## Tuning the density of SrF2 (fluorite) by pressure

Which pressure gives SrF2 (fluorite) a density of 4.41 g/cm³ within 0.02 g/cm³? Calculations with PET-MAD-S 1.6 in UPET answer this. The accessible settings are limited to 0, 2, 4, 6 and 8 GPa.

Starting from 0 GPa gives 4.29 g/cm³.

The search moves to 4 GPa, because the value is too low and pressure raises the density. The result there is 4.50 g/cm³.

By a linear estimate, the target lies at about 2.3 GPa. The next run uses 2 GPa, the nearest available, and gives 4.40 g/cm³.

This is within the tolerance, so the search ends after three runs.